We sought the biaxial strain in the (001) plane at which the minimum direct gap of MoO3 (P2_1/c) reaches 1.37 eV, within 0.01 eV, using LDA calculations in CP2K. Prior to these calculations, all structures were relaxed with PBEsol. Only the settings -1, -0.5, 0, +0.5 and +1 % are accessible in the present set of runs.

A first calculation at 0 % results in 1.25 eV.

To establish a direction after this too-low value, we calculated at +1 %, obtaining 1.13 eV.

Linear estimation from the last two results places the target near -1.00 %, so we ran -1 %, which yields 1.37 eV.

With 1.37 eV at -1 %, the search ends after three runs.